The aim is to find the biaxial strain in the (10-10) plane at which NaSnP (P6_3mc) has a minimum direct gap of 1.16 eV, to within 0.01 eV. Each run uses AM05 in VASP. Only the settings 0, +1, +2 and +3 % can be computed.

The first run, at 0 %, gives 1.21 eV. A value too high at the extreme setting leaves settings on one side only. Of these, +1 % comes next. Its result is 1.16 eV. With the target at 1.16 eV, the result falls within the tolerance. The search therefore stops.